# Setting the mean nearest-neighbour distance of Ta2Co5Ir (Amm2) by variation of biaxial strain in the (010) plane

The question addressed was at what biaxial strain in the (010) plane the mean nearest-neighbour distance of Ta2Co5Ir (Amm2) would be 2.454 Å, with a tolerance of 0.002 Å. It was answered by a series of PBEsol calculations in VASP. Only the settings -3.6, -2.4, -1.2 and 0 % were accessible to the calculations.

The initial setting was 0 %, for which 2.486 Å was obtained. The current value was too high, and because stretching a crystal usually moves its atoms apart, the search turned to the side this implied. At −2.4 % the result was 2.466 Å.

A linear estimate put the target at approximately −3.8 %. The closest setting that could be used was −3.6 %, where the result was 2.455 Å. As this was within the tolerance, the search stopped at that point.